Here the task is to pick, out of 11 films that contain barium, one whose ionisation energy is 6.30 eV, within 0.10 eV. Each candidate is run separately with PBEsol in Quantum ESPRESSO 7.5.

Based on earlier calculations, the candidates have the following band gap:

<table>
<tr><th>candidate</th><th>crystal structure</th><th>film</th><th>band gap (eV)</th></tr>
<tr><td>Ba2LaTaO6(010)</td><td>C2/m</td><td>9.1 Å</td><td>2.154</td></tr>
<tr><td>BaSeO3(010)</td><td>P2_1/m</td><td>5.6 Å</td><td>4.436</td></tr>
<tr><td>Ba2SO(11-20)</td><td>R-3m</td><td>8.3 Å</td><td>2.270</td></tr>
<tr><td>BaLa2HfO6(001)</td><td>P2_1/c</td><td>8.7 Å</td><td>2.873</td></tr>
<tr><td>BaCdAsF(100)</td><td>P4/nmm</td><td>10.9 Å</td><td>0.834</td></tr>
<tr><td>BaH2(010)</td><td>Pnma</td><td>8.2 Å</td><td>2.479</td></tr>
<tr><td>Ba2CaF6(11-20)</td><td>P-3m1</td><td>8.5 Å</td><td>5.716</td></tr>
<tr><td>Ba3GaN3(0001)</td><td>P6_3/m</td><td>5.7 Å</td><td>0.795</td></tr>
<tr><td>BaCl2(111)</td><td>fluorite</td><td>4.2 Å</td><td>5.196</td></tr>
<tr><td>BaSrF4(110)</td><td>–</td><td>8 Å, Ba at the surface</td><td>5.428</td></tr>
<tr><td>Ba2Bi2Se3O2(010)</td><td>C2/m</td><td>8.3 Å</td><td>1.471</td></tr>
</table>

Among films that contain barium, a larger band gap mostly goes with a higher ionisation energy, at least in earlier results. That is a useful guide here. Starting with BaCdAsF(100), the result is 3.59 eV. To bring the value up, BaSeO3(010) is next, as its band gap is larger (4.436 eV). The result is 6.26 eV. It falls within the tolerance, so the crystal has been found.